A search was made for the share of Se replaced by Te at which the density of LiFeSeS (P3m1) equals 4.86 g/cm³ to within 0.03 g/cm³, using LDA as implemented in the unnamed code. Calculations are available only at 0, 25, 75 and 100 %, so the search is confined to these settings.

The first calculation, at 25 %, gives 4.45 g/cm³. The result lies below the target. To find out which way to go, a further run at 100 % was performed, which gives 4.96 g/cm³.

A straight line through the last two results reaches the target at about 85 %. The nearest available setting is 75 %, which gives 4.81 g/cm³. The neighbouring settings 75 % and 100 % enclose the target of 4.86 g/cm³, yet both results miss it by more than the tolerance. The best available choice is therefore 75 %, which gives 4.81 g/cm³. A straight line between the two results meets the target near 83 %.